**Biaxial strain in the (0001) plane required for a chosen density in W2Mo5N7 (P-6m2)**

At what biaxial strain in the (0001) plane does the density of W2Mo5N7 (P-6m2) reach 11.107 g/cm³, within 0.020 g/cm³? We answer this with SevenNet-0 calculations in SevenNet. We can carry out calculations at -2.25, -1.5, -0.75 and 0 %, and at no other settings.

The run at 0 % comes out at 10.888 g/cm³.

At this stage the value is too low. Given that stretching a crystal usually lowers its density, the next setting is −1.5 %, at 11.112 g/cm³. That is within the tolerance of the target, so the search stops here.